For KMgAs (P4/nmm), runs with PET-OMAD-S in UPET were used to locate the biaxial strain in the (100) plane that gives an in-plane stress of -1.0 GPa ± 0.2 GPa. Calculations are available only at the following settings: -3, -1.5, +1.5 and +3 %.

The first run, at +1.5 %, gives 0.9 GPa. As more stretching needs more tensile stress, and the value obtained so far was too high, the search continued with -3 %. The result was -2.2 GPa. On a straight line through the last two results, the target lies at approximately -1.3 %. At -1.5 %, the closest available setting, the value is -1.0 GPa. The search therefore ends, having required three runs in total.